### Adjusting pressure to reach a target minimum direct gap in AlH3 (R-3c)

Goal: find the pressure at which the minimum direct gap of AlH3 (R-3c) equals 2.766 eV to within 0.030 eV. Method: PBEsol calculations in Quantum ESPRESSO 7.5. For this question, the set of allowed settings is fixed: 0, 1.5, 3, 4.5 and 6 GPa.

We start at 0 GPa. The result is 2.433 eV. The result of the first run, made at the edge of the range of settings, was below the target. This leaves settings on one side only. Of these, 1.5 GPa is run next, with the result 2.633 eV. A linear estimate from the last two runs puts the target near 2.5 GPa. We use the closest available setting, 3 GPa. It gives 2.783 eV. No further runs are needed, because this value is within the tolerance. In total, the search took three runs.

All runs from this section are collected in the following table, in the order they were carried out.

| pressure (GPa) | minimum direct gap (eV) |
|---|---|
| 0 | 2.433 |
| 1.5 | 2.633 |
| 3 | 2.783 |